Task: find the biaxial strain in the (010) plane that brings the density of Si2GeSnO8 (Pm) to 5.372 g/cm³. The result may deviate by 0.010 g/cm³. We compute with rigid-ion Morse in LAMMPS 22 Jul 2025. The search is limited to the settings -2, -1, 0, +1 and +2 %.

We start at 0 %. The result is 5.493 g/cm³. The value so far is too high. We know that stretching a crystal usually lowers its density. The next setting is therefore +2 %. It gives 5.375 g/cm³. This is close enough. The search is complete after two runs.